Search for the biaxial strain in the (0001) plane that gives ZnBeS2 (R3m) the wanted band gap

For ZnBeS2 (R3m), the biaxial strain in the (0001) plane was sought at which the calculated band gap equals 2.739 eV within 0.010 eV. All runs used LDA in FLEUR MaX-R8.1. Before these calculations, the structures had been relaxed with PBEsol. At 0, +1, +2 and +3 %, and at no other setting, runs could be performed.

The first run, at 0 %, gives 2.643 eV. At the outermost setting the value already fell short of the target, which leaves settings on one side only. Of these, +1 % is run next, with a result of 2.745 eV.

The result meets the target of 2.739 eV within the tolerance, which ends the search. By interpolation, the setting that gives exactly 2.739 eV is close to +0.94 %.